Calculations with LDA in VASP serve to locate the biaxial strain in the (001) plane at which InCuSeS (I2_12_12_1) reaches a volume per atom of 21.53 Å³, within 0.04 Å³. Only the settings -4.5, -3, -1.5 and 0 % were available for the runs.

The search begins at 0 %, with a result of 21.76 Å³. The value so far is too high. Since stretching a crystal usually gives it more volume, the next setting is −3 %, which gives 21.29 Å³.

From a linear estimate through the last two runs, the target lies near −1.5 %, so the next run is at −1.5 %, the closest setting available. It gives 21.53 Å³. This meets the target of 21.53 Å³: at −1.5 %, the value is 21.53 Å³, after three runs.